This search examines 13 crystals that contain gallium for a volume per atom of 9.3 Å³, with a tolerance of 0.6 Å³. Each candidate is calculated individually with PBE, using the unnamed code. The mean atomic mass of each candidate is already known and is listed below.

```
candidate    structure  mean atomic mass (u)
Al2GaN3         Cmc2_1                    28
GaF        zinc blende                    44
GaBi2Sb3S        P-62m                   126
ZrGaH4          P4/mmm                    27
GaP        zinc blende                    50
GaH             P4/mmm                    35
GaAs3           P6/mmm                    74
GaN               P4mm                    42
GaAs              Pa-3                    72
Ga5N             F-43m                    60
GaIn2P3         I4/mmm                    65
Be2Ga2C3          R-3m                    28
GaSn2           I4/mmm                   102
```

The choice of candidates is guided by earlier results for crystals that contain gallium, in which a higher mean atomic mass mostly accompanies a larger volume per atom. The first candidate is Ga5N, with a calculated volume per atom of 23.6 Å³. As the result exceeds the target, the next candidate should have a lower mean atomic mass. ZrGaH4, at 27 u, is chosen and yields 9.1 Å³. This crystal therefore meets the target of 9.3 Å³, and the search concludes after two runs.